To find which of 16 crystals of three elements reaches an elastic constant C11 of 43.2 GPa (within 10.0 GPa), I calculated candidates one after the other using SevenNet-l3i5 in SevenNet. Here is the mean nearest-neighbour distance for each candidate, taken from earlier calculations:

| candidate | structure | mean nearest-neighbour distance (Å) |
|---|---|---|
| Pt2NCl | P4_2 | 2.04 |
| AlCoAg | half-Heusler | 2.57 |
| Ca3ZnO4 | P4/mmm | 2.25 |
| LiZn2Tl | I4/mmm | 2.87 |
| Ni5CuRu | P-6m2 | 2.49 |
| ScPtSb | half-Heusler | 2.77 |
| ZrMoN2 | P-6m2 | 2.23 |
| CdPtPb | P4/nmm | 2.88 |
| MnFeNi | I4mm | 2.39 |
| MgHgS2 | P-4m2 | 2.51 |
| BaCaAs | I4/mmm | 3.09 |
| GaIn3O6 | R-3 | 2.08 |
| Sc2AlN3 | I4/mmm | 2.09 |
| HfNbO4 | R-3m | 2.18 |
| ZrW2Si2 | I4/mmm | 2.57 |
| Al6CoRu3 | P3m1 | 2.49 |

For crystals of three elements, previous results suggest that the mean nearest-neighbour distance and the elastic constant C11 mostly move in opposite directions. Candidates with a larger mean nearest-neighbour distance should therefore have a lower elastic constant C11, and I chose on that basis.

MgHgS2 came first and gave 72.1 GPa.

To bring the value down, I chose AlCoAg, with a larger mean nearest-neighbour distance of 2.57 Å, and it gave 111.9 GPa.

Against the rule of thumb, AlCoAg took the result further from the target, which shows that the mean nearest-neighbour distance isn't all that matters. With the result too high, LiZn2Tl came next because of its larger mean nearest-neighbour distance (2.87 Å). It gave 49.8 GPa.

Since this is within the tolerance, this crystal is the answer, found after three runs.